Finding the biaxial strain in the (001) plane that gave NiGe (Pnma) a set maximum zone-centre phonon frequency without LO shift

Calculations with PBEsol in the unnamed plane-wave code were used to find the biaxial strain in the (001) plane that brought the maximum zone-centre phonon frequency without LO shift of NiGe (Pnma) to 285 cm⁻¹, within 1 cm⁻¹. Settings available for the runs: -3, -2, -1 and 0 %. Nothing in between could be run.

The series began at 0 %, with a result of 280 cm⁻¹. The first run had used a setting at one end of the range, and its result was too low. Only settings on one side were left, so -2 % came next. It gave 292 cm⁻¹. Fitting a straight line to the last two runs gave about -0.8 %. The closest setting on hand, -1 %, was run next and gave 285 cm⁻¹. The result lay within the tolerance, so the search stopped there.